Finding the strain along [100] under uniaxial stress that gives SiO2 (C222_1) a wanted band gap

Question: what strain along [100] under uniaxial stress gives SiO2 (C222_1) a band gap of 7.30 eV, within 0.01 eV? Runs at several settings with HSE06@PBE in GPAW answer it. Before these calculations, the structures had been relaxed with PBE. The calculations are limited to -2.4, -1.2, 0, +1.2 and +2.4 %, and no other settings are possible.

Run 1 is at +2.4 %. It gives 7.23 eV.

Next run: +1.2 %, which gives 7.30 eV. It was chosen because the first run used a setting at one end of the range and gave too low a value, so all remaining candidates lie on one side.

Since this lies within the tolerance, the setting is accepted and the search ends.